### Searching crystals that contain magnesium for a target band gap

Which of these 9 crystals that contain magnesium has a band gap of 0.681 eV, within 0.100 eV? I calculate the band gap one candidate at a time, with PBEsol in the unnamed plane-wave code. From previous calculations, the candidates have the following formation energies:

| candidate | structure | formation energy (eV/atom) |
|---|---|---|
| CaMg14Ta | P-6m2 | 0.1266 |
| MgTaNbO6 | P-42_1m | -2.8447 |
| MgZrSeC | P3m1 | -0.1620 |
| MgBe7C4 | P-43m | -0.0296 |
| Ca2Mg4Te5S | C2/m | -1.1496 |
| MgZnO2 | C2/c | -2.0700 |
| MgNb2O6 | C2/m | -2.7304 |
| MgSnP2 | I-42d | -0.2966 |
| MgBe9Ga2 | P-62m | 0.3292 |

My choice follows earlier results for crystals that contain magnesium, in which the band gap is mostly smaller where the formation energy is higher.

CaMg14Ta comes first. It gives 0.000 eV. That is below the target. Next is MgSnP2, with a lower formation energy of -0.2966 eV/atom. Result: 1.253 eV. The last two results, joined by a straight line, point to a formation energy of about -0.1034 eV/atom. I pick MgZrSeC, at -0.1620 eV/atom, and get 0.913 eV. Too high. Moving to a higher formation energy, the next choice is MgBe7C4 (-0.0296 eV/atom), which yields 0.892 eV. I found no match. From the results so far and the rule behind the search, the crystal I want should have a formation energy between -0.0296 eV/atom and 0.1266 eV/atom, but none of the untried candidates falls in that range. The closest was MgBe7C4, at 0.892 eV.